The target is a minimum direct gap of 2.91 eV, within 0.08 eV, and the candidates are 10 crystals of three elements. Calculations with rMGGAC in VASP are run for one candidate after another. Before these calculations, the structures had been relaxed with a different method, HSE06. The mean atomic mass of each candidate is already known and is listed below.

```
candidate  structure  mean atomic mass (u)
RbLiS         P4/nmm                  41.5
CsRbS         P4/nmm                  83.5
RbKS          P4/nmm                  52.2
MgCdS2         P-4m2                  50.2
MgCdTe2        P-4m2                  98.0
B2SbAs         P-4m2                  54.6
AlGa2N3         P3m1                  34.7
AgGaS2         I-42d                  60.4
LaAlO3          R-3c                  42.8
MgCdSe2        P-4m2                  73.7
```

For crystals of three elements, earlier results indicate that the minimum direct gap is mostly smaller where the mean atomic mass is higher. The search uses this to decide which candidate to try.

1. Starting with CsRbS, the calculated minimum direct gap is 3.01 eV.
2. Since the value is too high, a candidate with a higher mean atomic mass is chosen next. This is MgCdTe2, whose mean atomic mass is 98.0 u, and its result is 2.87 eV.

This value matches 2.91 eV within the tolerance, so this crystal is the one that was looked for.